## Which of the crystals of space group P31m that contain nitrogen has the wanted band gap

The task is to find which of 14 crystals of space group P31m that contain nitrogen has a band gap of 2.38 eV, within 0.10 eV. The band gap is calculated for one candidate at a time, with r2SCAN in the unnamed plane-wave code. Each candidate has already had its volume per atom calculated, and these earlier results are summarised below.

| candidate | volume per atom (Å³) |
|---|---|
| In6AsN5 | 17.249 |
| Sc3AlIn2N6 | 13.903 |
| HfWCN | 11.177 |
| Al2Ga3InN6 | 11.627 |
| Al3Ga2InN6 | 11.512 |
| AlIn2B3N6 | 9.717 |
| In6As5N | 25.818 |
| Sc3Al3GaB5N12 | 9.452 |
| AlGa3In2N6 | 12.494 |
| Sc3Al3Ga5BN12 | 11.328 |
| B6PN5 | 6.827 |
| Sc6AsN5 | 15.815 |
| Zr2TiZn3N6 | 11.761 |
| In5BN6 | 13.453 |

Since earlier results for crystals of space group P31m that contain nitrogen show that a larger volume per atom mostly comes with a smaller band gap, we choose the next candidate with this in mind.

We start with AlGa3In2N6 and obtain a band gap of 1.66 eV.

The value is too low. A smaller volume per atom should help, so we take AlIn2B3N6, whose volume per atom is 9.717 Å³, and obtain 2.44 eV.

This is the crystal we were looking for, so the search ends here after two runs.